At what biaxial strain in the (10-10) plane does the volume per atom of Ti2NbVN4 (R3m) reach 9.579 Å³, within 0.030 Å³? We answer this with PBEsol calculations in Quantum ESPRESSO. We can carry out calculations at -3, -1.5, 0, +1.5 and +3 %, and at no other settings.

At 0 % the result is 9.388 Å³.

Stretching a crystal usually gives it more volume, as is well established. With the value too low, the search moves to +1.5 % and obtains 9.561 Å³.

That falls within the tolerance, which ends the search after two runs.